Pressure required for a given lattice parameter a of Cu2PbPN (P4/mmm)

The aim is to find the pressure at which Cu2PbPN (P4/mmm) has a lattice parameter a of 3.8529 Å, within 0.0030 Å. The lattice parameter a is calculated with PBE in VASP. Only the settings 0, 2, 4 and 6 GPa are accessible to the calculations.

Starting point: 0 GPa, with a result of 3.8902 Å. With the result too high, the search turns to the side indicated by physics: pressure usually shortens the lattice parameters. Accordingly, 2 GPa is run next and returns 3.8758 Å. The last two runs define a straight line that meets the target at about 5.2 GPa. At 6 GPa, the nearest setting available, the result is 3.8478 Å. Between 2 GPa and 6 GPa the value crosses the target. At 4 GPa the result is 3.8616 Å. Final state of the search: no setting within the tolerance. The results for the neighbouring settings 4 GPa and 6 GPa enclose 3.8529 Å. Of the two, 6 GPa comes closest, at 3.8478 Å. The straight-line estimate for reaching the target is about 5.3 GPa.